Which pressure gives ZnCdSe2 (P-4m2) the maximum zone-centre phonon frequency without LO shift we want?

At which pressure does the maximum zone-centre phonon frequency without LO shift of ZnCdSe2 (P-4m2) reach 218.4 cm⁻¹, to within 2.0 cm⁻¹? Calculations with PBEsol in VASP 6.6.1 can answer that. The calculations can only be run at a fixed set of settings: 0, 2, 4 and 6 GPa.

A first calculation is made at 6 GPa. It returns 242.5 cm⁻¹. With the first run at a limit of the range and its value too high, the remaining candidates all lie on one side. Trying 4 GPa next gives 230.8 cm⁻¹. A straight line through the last two runs reaches the target at about 1.9 GPa. The nearest available setting is 2 GPa, which gives 217.4 cm⁻¹. With that, the target of 218.4 cm⁻¹ is met within the tolerance after three runs.